This part asks at which biaxial strain in the (001) plane the in-plane stress of ZnSe (P4/nmm) comes to 0.999 GPa, with a tolerance of 0.200 GPa. To answer this, calculations were run with PBE+D3(BJ) in the unnamed code. It should be kept in mind that runs are possible only at -3, -1.5, +1.5 and +3 %.

Starting at -1.5 %, the calculated value is -1.174 GPa. Because more stretching needs more tensile stress, and the value at this point is too low, it makes sense to move to +3 %. This run gave 1.850 GPa. Drawing a straight line through the last two results puts the target at about +1.7 %. The closest available setting is +1.5 %, and there the value is 0.998 GPa. This meets the target of 0.999 GPa within the tolerance, and the search ends.